Which pressure gives Ti (P6/mmm) a lattice parameter a of 4.590 Å, within 0.007 Å? To find out, we calculate the lattice parameter a with PET-OMat-S in UPET at several settings. Only the settings 0, 4, 8 and 12 GPa are open to calculation, and no values in between can be tried.

Starting at 4 GPa, we find 4.531 Å.

So far the value is too low. Physics gives a clear hint here: pressure usually shortens the lattice parameters. Following that hint, we move to 0 GPa and obtain 4.588 Å.

This is within the tolerance, and the search ends here after two runs.